This search concerns Ti2SiC (Pmn2_1). We want its surface energy to come to 1.980 J/m², within 0.004 J/m², by choosing the thickness of a film with (100) faces. Each setting is calculated with PBE in Quantum ESPRESSO. Only a fixed set of settings is available. These are 4.5, 6, 7.5 and 8.9 Å.

At 4.5 Å, the first run gives 2.308 J/m². The first run used the setting at one end of the range, and its result was too high. Only settings on one side of it are left. The next run uses 7.5 Å. It gives 1.970 J/m².

The results at 4.5 Å and 7.5 Å lie on either side of the target. A run at 6 Å, between them, gives 1.979 J/m². The result agrees with 1.980 J/m² within the tolerance. The search ends after three runs.